We now ask at which biaxial strain in the (0001) plane the mean nearest-neighbour distance of ScInN2 (R-3m) reaches 2.277 Å, to within 0.001 Å, and we answer this with calculations using PBEsol in SIESTA 5.4.2. We should keep in mind that runs are possible only at -0.5, 0, +0.5 and +1 %.

At 0 %, the first calculation gives a value of 2.271 Å. To correct a value that is too low, we use the fact that stretching a crystal usually moves its atoms apart. It points to +0.5 % as the next setting, for which we find 2.277 Å. That falls within the tolerance, so no further runs are needed, and the search is complete after two runs.